# Searching crystals of two elements for a given basal-plane phonon-limited resistivity at 300 K

Among 9 crystals of two elements, I looked for one with a basal-plane phonon-limited resistivity at 300 K of 29.3 μΩ cm, give or take 2.0 μΩ cm. Each candidate was calculated separately with PBEsol in the unnamed plane-wave code.

Earlier calculations give the following Drude plasma energy for the candidates:

```
candidate,structure,Drude plasma energy (eV)
Ta2Be,I4/mcm,4.36
CuIr2,I4/mcm,3.99
TaB2,I4_1/amd,8.79
LuAu2,I4/mmm,5.16
ZrH,P4_2/mmc,4.13
In3Au2,P-3m1,7.39
ScTe,NiAs type,3.22
MoSb,WC type,4.44
AlAg,P3m1,6.78
```

What helps here is that, in earlier results for crystals of two elements, a higher Drude plasma energy has mostly come with a lower basal-plane phonon-limited resistivity at 300 K. So the Drude plasma energy can guide which one to check.

Ta2Be comes first, at 43.9 μΩ cm. Too high. Moving to a higher Drude plasma energy, the next candidate is LuAu2 (5.16 eV), which gives 8.4 μΩ cm. The linear estimate from the last two results is a Drude plasma energy of about 4.69 eV. MoSb comes closest among those left, with 4.44 eV, and gives 21.7 μΩ cm. After three runs, I have to report that the search came up empty. The results and the search rule both point to a Drude plasma energy somewhere between 4.36 eV and 4.44 eV, and there's no untried candidate in that interval. MoSb's value of 21.7 μΩ cm was the nearest we got.